**Tuning the mean nearest-neighbour distance of Al2PN (R3m) by thickness of a film with (11-20) faces**

Calculations with r2SCAN in VASP are used to find the thickness of a film with (11-20) faces at which Al2PN (R3m) attains a mean nearest-neighbour distance of 1.9773 Å, to within 0.0030 Å. Calculations are available only at the settings 3.5, 5.2, 6.9 and 8.7 Å.

The search begins at 6.9 Å, where the result is 1.9629 Å.

To learn which way to move from a value below the target, a second calculation is carried out at 3.5 Å. It gives 1.9182 Å.

Reversing the direction of the last step, the next run at 8.7 Å gives 1.9764 Å.

This satisfies the tolerance, which concludes the search.